# Finding the biaxial strain in the (0001) plane that gives Sr2HgB2O6 (R-3m) the wanted minimum direct gap

Here we search for the biaxial strain in the (0001) plane that gives Sr2HgB2O6 (R-3m) a minimum direct gap of 1.546 eV, within 0.004 eV. Each run is a calculation with PBEsol in SIESTA. A different method, r2SCAN, was used earlier to relax the crystal structures. For this question, the runs are limited to -3, -2, -1 and 0 %. Other settings cannot be computed here.

We start at 0 % and get 1.565 eV. Here is what we know so far: the first run used the end of the range, and its value is too high. The remaining settings all lie on one side of it. Trying −1 % next, we get 1.546 eV. We have hit the target of 1.546 eV closely enough, so no more runs are needed. In total the search took two runs.